We have 10 films that contain aluminium and want one with a minimum direct gap of 2.388 eV, give or take 0.080 eV. The minimum direct gap is calculated with PBE, using VASP, for one crystal at a time.

Before starting, it helps to look at what is already known. The mean nearest-neighbour distance of each candidate has been calculated before and is given below.

| candidate | crystal structure | film | mean nearest-neighbour distance (Å) |
|---|---|---|---|
| AlGaInAs3(010) | Cm | 8.3 Å | 2.501 |
| HfAl2CdO6(11-20) | P-3m1 | 5.1 Å | 1.865 |
| AlGa2Sb2As(100) | Imm2 | 8.6 Å | 2.580 |
| MgAlGaO4(11-20) | R3m | 7.9 Å | 1.907 |
| AlSb(110) | zinc blende | 8.7 Å | 2.683 |
| ScAlN2(110) | P4/mmm | 8.7 Å | 2.078 |
| AlBN2(11-20) | R3m | 8.6 Å | 1.598 |
| Al3As2P(100) | I-4m2 | 6.0 Å | 2.416 |
| Al4InAs2P3(11-20) | R3m | 8.0 Å | 2.393 |
| AlGa2AsP2(11-20) | P3m1 | 4.0 Å | 2.332 |

Earlier results for films that contain aluminium show that those with a larger mean nearest-neighbour distance mostly have a smaller minimum direct gap. We use this to guide the choice. Our first calculation is for Al4InAs2P3(11-20), with a result of 1.553 eV. Since we are below the target, we move to a smaller mean nearest-neighbour distance. The candidate is ScAlN2(110) (2.078 Å), and it gives 1.397 eV. Here the rule of thumb fails: ScAlN2(110) takes us further from the target. The mean nearest-neighbour distance alone does not decide the result, but we continue. Since we are below the target, we move to a smaller mean nearest-neighbour distance. The candidate is AlBN2(11-20) (1.598 Å), and it gives 2.543 eV. To bring the result down, we pick a crystal with a larger mean nearest-neighbour distance, namely HfAl2CdO6(11-20) at 1.865 Å. The calculation gives 2.470 eV. That is too high, so we turn to a crystal with a larger mean nearest-neighbour distance: MgAlGaO4(11-20), with 1.907 Å. It gives 2.350 eV. This crystal meets the target of 2.388 eV within the tolerance, so it is the one we were looking for. The search took five runs.